To find a minimum direct gap of 2.53 eV, within 0.04 eV, among 8 crystals of space group P6_3mc that contain sulfur, we evaluate the candidates one at a time with GLLB-SC in GPAW. The crystal structures rest on a relaxation with PBE, carried out before the present calculations. We already know the mean atomic mass of every candidate and list it below.

```
candidate  mean atomic mass (u)
CdS                        72.2
CdZnS2                     60.5
ZnS                        48.7
Zn2HgS3                    71.3
Cd2HgS3                    86.9
Mg2HgS3                    57.6
Zn2SeS                     60.4
CdPbSeS                   107.7
```

Earlier results for crystals of space group P6_3mc that contain sulfur show that those with a higher mean atomic mass mostly have a smaller minimum direct gap, and this guides the choice of the next candidate.

We begin with CdPbSeS and obtain 2.29 eV.

That is too low, so the next candidate has a lower mean atomic mass: CdS, at 72.2 u. It gives 2.27 eV.

The result for CdS runs against the rule of thumb and moves away from the target. Since the mean atomic mass is not the whole story, the search carries on. Since the value is too low, the search moves to CdZnS2, whose mean atomic mass is lower at 60.5 u. Its result is 2.52 eV.

With 2.52 eV, CdZnS2 meets the target after three runs.